We searched for the biaxial strain in the (0001) plane that brings the volume per atom of ZrSnTe4 (P-3m1) to 32.19 Å³ within 0.02 Å³, calculating each setting with r2SCAN+D3(BJ) in the unnamed plane-wave code. Calculations are available only at -0.5, 0, +0.5 and +1 %, so the answer is limited to these settings.

At 0 %, the starting point, the result is 31.87 Å³.

It is known that stretching a crystal usually gives it more volume. As the value so far is too low, the search turned to +1 %, where the result was 32.19 Å³.

With this the target of 32.19 Å³ is met within the tolerance, and the search is complete.